### Finding the biaxial strain in the (0001) plane that gives GeBiSbTe4 (R3m) the wanted density

For GeBiSbTe4 (R3m), I'm looking for the biaxial strain in the (0001) plane that gives a density of 7.35 g/cm³ ± 0.01 g/cm³, using PBEsol in VASP 6.6.1. For this check, the available settings are -2, -1, 0, +1 and +2 %, so the answer has to come from one of those.

At 0 % the result is 7.28 g/cm³.
Stretching a crystal usually lowers its density. Given that the value is too low, −2 % is the sensible next setting, and it gives 7.41 g/cm³.
A straight line through the last two runs reaches the target at about −1.1 %. The nearest available setting is −1 %, which gives 7.35 g/cm³.
Good enough. The search ends here, after three runs in total.

The table below lists every run so far, oldest first.

| strain (%) | density (g/cm³) |
|---|---|
| 0 | 7.28 |
| −2 | 7.41 |
| −1 | 7.35 |